At which share of Si replaced by Sn does the volume per atom of SiC (wurtzite) come to 13.590 Å³, within 0.300 Å³? This is answered with PBEsol in VASP 6.6.1. The available runs are limited to 0, 16.7, 66.7, 83.3 and 100 %.

The first run, at 83.3 %, gives 14.826 Å³. The value is too high. The direction is not yet known. A second run at 16.7 % gives 11.136 Å³. A straight line through the last two points crosses the target at about 61 %. The run at 66.7 %, the nearest setting, gives 13.775 Å³. This lies close enough to the target of 13.590 Å³. The search stops after three runs.